To find which of 8 crystals that contain selenium reaches an effective electron mass of 0.185 mₑ, to within 0.006 mₑ, the candidates go through PBEsol+U calculations in VASP one at a time. The following table lists the minimum direct gap of the candidates, known from earlier calculations.

| candidate | structure | minimum direct gap (eV) |
|---|---|---|
| BeCd3Se2S2 | P3m1 | 0.98 |
| Zn2TeSe | P3m1 | 0.80 |
| ZnAlPSe | R3m | 2.17 |
| Mg4CdSe4S | Imm2 | 2.05 |
| Mg3Zn3SeS5 | P3m1 | 2.08 |
| Cd3SnSe2S2 | P3m1 | 0.86 |
| MgCd3Se2S2 | P3m1 | 1.03 |
| Pb2SeS | P3m1 | 1.05 |

The search is guided by earlier results for crystals that contain selenium, in which a larger minimum direct gap usually came with a larger effective electron mass.

We begin with Mg3Zn3SeS5. Its effective electron mass comes out as 0.200 mₑ.

Since the result is too high, the search turns to Mg4CdSe4S, whose minimum direct gap is smaller at 2.05 eV. Its result is 0.185 mₑ.

This crystal meets the target, and the search stops here.